At which strain along [0001] under uniaxial stress does the band gap of Mg4SiGeO8 (P3m1) come to 4.702 eV, within 0.010 eV? Calculations with r2SCAN in GPAW 26.7.0 answer this. At present, the runs are limited to -1.6, -0.8, 0, +0.8 and +1.6 %.

The search opens with a run at 0 %, which gives 4.825 eV.

One run cannot show the direction, and this one came out too high. The next run, at -0.8 %, gives 4.880 eV.

A straight line through the last two runs reaches the target at about +1.79 %. The nearest available setting is +1.6 %, which gives 4.699 eV.

That result is close enough to 4.702 eV, and the search stops after three runs.